The question addressed here is which biaxial strain in the (0001) plane gives WTeSe (P-3m1) a density of 9.274 g/cm³, with a tolerance of 0.020 g/cm³. The answer is obtained from r2SCAN+D3(BJ) calculations in VASP 6.6.1. The set of admissible settings is restricted to -1, 0, +1 and +2 %.

An initial calculation at 0 % yields 9.426 g/cm³. The present value is too high. As stretching a crystal usually lowers its density, the appropriate next setting is +1 %. The calculation at this setting gives 9.282 g/cm³. As this lies within the tolerance, the search terminates here.